Question: what biaxial strain in the (001) plane gives SiGe (zinc blende) a mean nearest-neighbour distance of 2.422 Å, within 0.001 Å? The runs below use PBEsol as implemented in VASP 6.6.1. I can run calculations only at the following settings: -0.75, 0, +0.75 and +1.5 %.

Run one, at 0 %: 2.407 Å.

So far the result is too low. Because stretching a crystal usually moves its atoms apart, the next run used +1.5 %. It gives 2.422 Å. This result lies within the tolerance of the target, and I stop after two runs.